Biaxial strain in the (10-10) plane required for a given mean nearest-neighbour distance of TaNbCN (P3m1)

At which biaxial strain in the (10-10) plane does the mean nearest-neighbour distance of TaNbCN (P3m1) equal 2.021 Å, within 0.001 Å? PBEsol calculations in the unnamed plane-wave code are used to answer this. Runs are available at -3.6, -2.4, -1.2 and 0 % and at no intermediate or further settings.

The first run, at 0 %, gives 2.031 Å. So far the result is too high. From physics, stretching a crystal usually moves its atoms apart. Accordingly, -2.4 % was run next, and it gave 2.015 Å. A linear estimate from the last two results gives about -1.5 %. The closest setting that can be used is -1.2 %, and it gives 2.021 Å. The result is within the tolerance, which ends the search. In total, three runs were needed.